The aim was to find the pressure for which MgZnSn2O6 (R3) has a density of 6.147 g/cm³, to a tolerance of 0.010 g/cm³. Calculations were carried out with PBEsol in SIESTA. Runs are available at 0, 2, 4, 6 and 8 GPa and at no other settings.

The search started at 0 GPa, where the value obtained was 6.060 g/cm³.

The value obtained so far was too low. Since pressure raises the density, the next run used 2 GPa, which gave 6.141 g/cm³.

With this value inside the tolerance, the search was concluded.